This section asks which pressure gives HgCdTe2 (P3m1) a maximum zone-centre phonon frequency without LO shift of 162.8 cm⁻¹, within 1.0 cm⁻¹, and answers it with MACE-MPA-0+D3(BJ) calculations in MACE. Calculations can be done at 0, 1, 2 and 4 GPa and at no other setting.

The first value, obtained at 0 GPa, is 137.2 cm⁻¹.

A value that is too low at the outermost setting leaves a single direction open. The search therefore continues with 1 GPa and obtains 143.8 cm⁻¹.

A straight line through the last two runs reaches the target at about 3.9 GPa. The nearest setting available is 4 GPa, which gives 162.1 cm⁻¹.

This is within the tolerance, and the search ends.